ScAl2GaN4 (Cm): setting effective hole mass by strain along [010] under uniaxial stress

Search over strain along [010] under uniaxial stress for ScAl2GaN4 (Cm). Target effective hole mass: 1.11 mₑ ± 0.02 mₑ. Method PBEsol, program VASP. The available settings are -4.5, -3, -1.5 and 0 %, and no others can be run.

Run 1: 0 %, result 2.24 mₑ. Run one sat at the edge of the available settings and came out too high. With one side left to search, -1.5 % is next. Result: 1.25 mₑ. Moving further in the same direction, to -4.5 %: 1.11 mₑ. Close enough to the target of 1.11 mₑ. Search finished.